# Which of the crystals of two elements has the wanted mean nearest-neighbour distance

Goal: a mean nearest-neighbour distance of 1.9280 Å, with a tolerance of 0.0100 Å. Candidates: 9 crystals of two elements. Method: LDA in CP2K 2026.2, one crystal per run. Known in advance, the mean atomic mass of each candidate is listed below:

| candidate | structure | mean atomic mass (u) |
|---|---|---|
| HBr | P6_3/mmc | 40 |
| InN | wurtzite | 64 |
| CoP | Pnma | 45 |
| Mn2S3 | R-3c | 41 |
| Al4O3 | P2_1/m | 22 |
| Ge3C | P-4m2 | 57 |
| HgS | rock salt | 116 |
| Si3N4 | Fd-3m | 20 |
| BAs | Fmm2 | 43 |

For crystals of two elements, a higher mean atomic mass has mostly come with a larger mean nearest-neighbour distance in earlier results, and the choice uses this. Al4O3 comes first, with a mean nearest-neighbour distance of 1.9101 Å. Below target, so HBr is chosen for its higher mean atomic mass of 40 u. It yields 1.9288 Å. Done in two runs: this crystal is the one that was looked for.